The question is at which biaxial strain in the (001) plane the in-plane stress of Pd3Pt3Si2Ge (Amm2) reaches 0.941 GPa, within 0.200 GPa. Calculations with PET-OMat-S in UPET 0.3.1 answer it. Calculations are available only at -2.4, -1.2, +1.2 and +2.4 %, so the answer must be chosen from these settings.

A first calculation at +2.4 % yields 1.907 GPa. The value so far is too high. Since more stretching needs more tensile stress, the next run uses -1.2 %, which gives -0.941 GPa. From a linear estimate based on the last two runs, the target should lie near +1.2 %. The run at +1.2 %, the nearest available setting, gives 1.029 GPa. With this result inside the tolerance, the search stops.